Locating the pressure at which InGaZnO4 (R3m) attains a given band gap

The aim here is to find the pressure for which InGaZnO4 (R3m) has a band gap of 3.055 eV, within 0.010 eV, using HSE06 calculations in the unnamed plane-wave code. Relaxation of the crystal structures had been carried out earlier, with r2SCAN. Runs are limited to 0, 2.5, 5 and 10 GPa, and no intermediate settings are available.

Starting at 0 GPa, we obtain 3.012 eV.

A value that is too low at the outermost setting leaves only one direction for the search. The next run therefore used 2.5 GPa, and the value obtained was 3.079 eV.

None of the available settings gives a result within the tolerance of the target value. The target, 3.055 eV, lies between the results for 0 GPa and 2.5 GPa, which are adjacent settings. The closest result is 3.079 eV, for 2.5 GPa, and a straight line between the two results meets the target at about 1.6 GPa.